## Biaxial strain in the (0001) plane as a means of setting the volume per atom of PtBi2 (P31m)

For PtBi2 (P31m), we seek the biaxial strain in the (0001) plane that yields a volume per atom of 27.45 Å³ to within 0.04 Å³, by means of PBE calculations in the unnamed plane-wave code. The search is restricted to the discrete settings -1.2, 0, +1.2 and +2.4 %.

At 0 %, the first run returns 27.16 Å³. The result to date is too low. It is established that stretching a crystal usually gives it more volume, so the search continues with +1.2 %, for which a value of 27.44 Å³ is obtained. This value meets the target within the tolerance, and no further calculations are required.